The aim is to find the biaxial strain in the (001) plane that brings the minimum direct gap of GaIn3AsP3 (Pmm2) to 1.145 eV, within 0.005 eV. Each run is an HSE06@PBE calculation in GPAW 26.7.0. The structures used here come from an earlier relaxation with PBEsol. For reference, the available settings are -2.4, -1.2, 0, +1.2 and +2.4 %, and no others.

The first run, at −2.4 %, gives 1.190 eV.
A value above the target at the outermost setting leaves settings on one side only. The next, −1.2 %, yields 1.177 eV.
From the last two runs, a linear estimate gives roughly +1.8 %. The next run is at +1.2 %, the nearest available setting, with a result of 1.130 eV.
The last two points define a straight line that meets the target at about +0.4 %. At 0 %, the closest available setting, the value is 1.157 eV.
The search stops here with no setting found. The target of 1.145 eV falls between the results for the neighbouring settings 0 % and +1.2 %, but both miss the tolerance. The closest result is 1.157 eV, for 0 %. Between them, a straight line reaches the target at about +0.5 %.